Aim: the biaxial strain in the (100) plane that brings the volume per atom of SrCaTiSnO6 (I-4) to 12.329 Å³, within 0.010 Å³. Method: PBE in GPAW. The set of settings I can compute is fixed to -1.5, -1, -0.5 and 0 %, and no other setting can be checked.

I begin with a run at 0 % and obtain 12.560 Å³. So far the value is too high. It is known that stretching a crystal usually gives it more volume. I therefore choose -0.5 % as the next setting and obtain 12.484 Å³.

Drawing a straight line through the last two runs puts the target at roughly -1.52 %. I take -1.5 %, the nearest available, and get 12.332 Å³. This is close enough to 12.329 Å³, so no further run is needed.

The table below lists all runs described above, in the order in which I made them.

```
strain (%)  volume per atom (Å³)
0                         12.560
-0.5                      12.484
-1.5                      12.332
```